**The maximum gap near the Fermi level of point defects in crystals that contain selenium: picking a crystal that meets a target**

We are looking for a maximum gap near the Fermi level of 0.631 eV, within 0.020 eV, among 12 point defects in crystals that contain selenium. The maximum gap near the Fermi level is calculated for one crystal at a time, with rev-vdW-DF2 in CP2K 2026.2. We start from the distance to the site's neighbours of the candidates, which earlier calculations provide:

| candidate | crystal structure | defect | mean distance to neighbours (Å) |
|---|---|---|---|
| Pb3TeSeS | P3m1 | Sb-doped, cell of 24 atoms | 3.19 |
| MoSeS | P6_3mc | I-doped, +1.5% biaxial strain in the (0001) plane, cell of 24 atoms | 2.82 |
| W4SeS7 | Pm | 7.14% P | 2.43 |
| SnSe2 | – | Ga-doped, sheet, cell of 36 atoms | 2.67 |
| Pb3SeS2 | I4/mmm | Cl-doped, cell of 30 atoms | 3.19 |
| HfSeS | P-3m1 | Sb-doped, cell of 24 atoms | 2.76 |
| InSe | R3m | 7.14% Pd | 2.69 |
| In2TeSe | R3m | As-doped, cell of 28 atoms | 2.68 |
| Mo4Se7S | R3m | I-doped, cell of 24 atoms | 2.84 |
| Ga2CdSe4 | I-4 | 10% Si, −0.5% biaxial strain in the (001) plane | 2.34 |
| Hf2Se3S | Pm | Te-doped, cell of 24 atoms | 2.89 |
| Sn3Se4S2 | Cm | I-doped, cell of 27 atoms | 3.12 |

Earlier results for point defects in crystals that contain selenium show that those with a larger distance to the site's neighbours mostly have a smaller maximum gap near the Fermi level. We use this to guide the choice. Our first calculation is for I-doped MoSeS, and it gives a maximum gap near the Fermi level of 0.477 eV. Since the result is too low, Ga-doped SnSe2 comes next. Its distance to the site's neighbours of 2.67 Å is smaller. The calculation gives 0.625 eV. This crystal meets the target, and we have found it after two runs.